Matching a required density within crystals of the NiAs type

The density of 12 crystals of the NiAs type is calculated one candidate at a time, with rev-vdW-DF2 in CP2K 2026.2, until one reaches 4.730 g/cm³ within 0.300 g/cm³.

For all candidates the mean atomic mass is known and listed below.

<table>
<tr><th>candidate</th><th>mean atomic mass (u)</th></tr>
<tr><td>PtPb</td><td>201</td></tr>
<tr><td>WN</td><td>99</td></tr>
<tr><td>AlRh</td><td>65</td></tr>
<tr><td>HfN</td><td>96</td></tr>
<tr><td>PtSn</td><td>157</td></tr>
<tr><td>GaSe</td><td>74</td></tr>
<tr><td>ZnS</td><td>49</td></tr>
<tr><td>PdPb</td><td>157</td></tr>
<tr><td>PdTe</td><td>117</td></tr>
<tr><td>AuSn</td><td>158</td></tr>
<tr><td>InSn</td><td>117</td></tr>
<tr><td>HfP</td><td>105</td></tr>
</table>

The choice is guided by earlier results for crystals of the NiAs type: a higher mean atomic mass usually comes with a higher density.

Starting with HfP gives a density of 9.526 g/cm³. This is too high, so the next candidate has a lower mean atomic mass: ZnS, with 49 u. It gives 4.827 g/cm³. This is within the tolerance, and the search stops at this crystal after two runs.